This section describes a search: at which biaxial strain in the (100) plane does the mean nearest-neighbour distance of In2SiGeO7 (Cm) come to 1.7674 Å, within 0.0007 Å? The calculations were done with PBEsol, using VASP 6.6.1. The choice is limited to -1.6, -0.8, 0, +0.8 and +1.6 %. Runs at other settings are not possible.

We start at +1.6 % and obtain 1.7708 Å. The result so far is too high, and stretching a crystal usually moves its atoms apart. On that basis the search continues with 0 %, which returns 1.7635 Å.

Following a straight line through the last two runs leads to roughly +0.85 %. The closest available setting, +0.8 %, yields 1.7670 Å. With this result inside the tolerance, the search is complete. It took three runs in total.